Searching crystals of two elements for a target minimum direct gap

Can one of 10 crystals of two elements reach a minimum direct gap of 6.53 eV? A match within 0.30 eV counts. We test candidates one after another with G0W0@PBEsol, run in VASP. The crystal structures were relaxed beforehand with a different method, PBEsol. For each candidate, the table shows its known mean atomic mass.

```
candidate         mean atomic mass (u)
SiO2 (I4_1/amd)                  20.03
SiO2 (P3_121)                    20.03
SiO2 (I-42d)                     20.03
Ga2O3 (R-3c)                     37.49
SiC (Pnnm)                       20.05
HfO2 (Pca2_1)                    70.16
BN (zinc blende)                 12.41
BaS (rock salt)                  84.70
KI (rock salt)                   83.00
TiO2 (Pnma)                      26.62
```

For crystals of two elements, earlier results point one way. When the mean atomic mass is higher, the minimum direct gap is mostly smaller. That helps decide which candidate to try.

BaS comes first. It gives 3.52 eV. To bring the value up, we need a lower mean atomic mass. HfO2 has 70.16 u and gives 6.41 eV. That is close enough to 6.53 eV. The search among the crystals ends here.